Screening of crystals of four elements for Debye temperature

The search seeks, among 12 crystals of four elements, one with a Debye temperature of 191.2 K to within 20.0 K, calculating each candidate in turn with PET-OMat-S in UPET.

From earlier calculations, the candidates have the following volumes per atom.

```
candidate    structure  volume per atom (Å³)
Sr6AlGaN6          P-6                  19.6
Pd3Pt2IrSi3         Pm                  14.7
Cu3AgP4Se4          Pm                  20.7
Zr2Nb3C2N3         R3m                  11.7
Na2AlGaS4          I-4                  23.4
Pd4PtRuBi6         R-3                  22.9
LiAl2AgTe4         I-4                  31.0
HfTaAlN3          P3m1                  10.4
Hf2SiGeO8         Cmm2                  10.7
Al4CdAs4S          R3m                  24.0
Mg8Te3Se4S        P3m1                  29.1
Zr2Hf2NbN5          Cm                  11.7
```

Candidates are selected according to a trend among crystals of four elements: earlier results show that a larger volume per atom mostly goes with a lower Debye temperature.

The first calculation, of Pd3Pt2IrSi3, yields 281.9 K. To lower the result, Sr6AlGaN6, with a larger volume per atom of 19.6 Å³, is calculated next: 355.3 K. Sr6AlGaN6 moves the result away from the target, so more than volume per atom matters. To lower the result, Mg8Te3Se4S, with a larger volume per atom of 29.1 Å³, is calculated next: 219.5 K. The value is too high. LiAl2AgTe4 is calculated next, because its volume per atom of 31.0 Å³ is larger. The result is 190.4 K. This crystal is therefore the one sought, and the search ends.